Calculations with PBEsol in GPAW 26.7.0 are used to find the strain along [11-20] under uniaxial stress at which the volume per atom of ZnCdTeSe (P3m1) equals 27.961 Å³ to within 0.010 Å³. Runs can only be made at the following settings: -0.8, 0, +0.8 and +1.6 %.

The first run, at 0 %, gives 27.882 Å³. Status: the value is too low. It is known that stretching a crystal usually gives it more volume. Setting +1.6 % lies on the side this indicates, and its result is 28.038 Å³. The last two runs, joined by a straight line, point to roughly +0.81 %. Run at +0.8 %: 27.962 Å³. This agrees with the target within tolerance, which ends the search.